Sought: the biaxial strain in the (001) plane that gives HfCl4 (P2/c) an effective electron mass of 2.419 mₑ, within 0.010 mₑ. All runs were made with SCAN in VASP. Prior to these calculations, all structures were relaxed with rev-vdW-DF2. No settings other than -2, -1, 0, +1 and +2 % were considered in the calculations.

The value obtained in the first run, at 0 %, is 2.575 mₑ. The value is too high. Since one run does not show which way to go, a second run is made at +2 %. It gives 2.707 mₑ. A straight line through the last two runs reaches the target at about −2.4 %. The nearest available setting is −2 %, which gives 2.426 mₑ. This value lies within the tolerance, so the search was concluded after three runs.